We search 10 crystals of space group C2/m for a band gap of 1.90 eV, within 0.20 eV, running HSE06 in VASP 6.6.1 on a single candidate at each step.

Earlier calculations provide the following values of the volume per atom for the candidates.

```
candidate  volume per atom (Å³)
Ba2LaTaO6                  16.1
MgVSe2                     19.7
LaAlAu2O4                  15.0
KTlO                       23.9
SnPb5Se6                   29.0
Ca2YRuO6                   12.8
LaAlAg2O4                  15.0
SnPb5Te6                   34.2
LaAlCu2O4                  13.9
LaYSi2O7                   13.7
```

Earlier results for crystals of space group C2/m show that those with a larger volume per atom mostly have a smaller band gap. This guides the choice of the next candidate. We start with LaAlAg2O4, which gives 2.66 eV. To bring the result down toward the target, we choose a larger volume per atom: MgVSe2 with 19.7 Å³, giving 2.50 eV. Too high, so we turn to SnPb5Se6, whose volume per atom of 29.0 Å³ is larger. It gives 0.56 eV. A straight line through the last two results puts the target at a volume per atom of about 22.6 Å³. Of the remaining candidates, KTlO comes nearest (23.9 Å³) and gives 1.86 eV. This crystal is the one the search looks for, so the search ends here.